Using Quantum ESPRESSO with PBEsol, we determined which share of B replaced by Ga brings the lattice parameter a of BP (zinc blende) to 5.2174 Å, allowing a deviation of 0.0500 Å. Runs are available at 0, 25, 75 and 100 % and at no other settings.

The first run, at 100 %, gives 5.4355 Å. Since the first run was made at an extreme setting and the value obtained was too high, the remaining settings all lie on one side. Of these, 25 % is the next, and it gives 4.7605 Å. From the last two runs, a linear estimate puts the target at approximately 76 %. At 75 %, the closest available setting, the value is 5.2063 Å. This meets the target within the tolerance, and the search is therefore complete.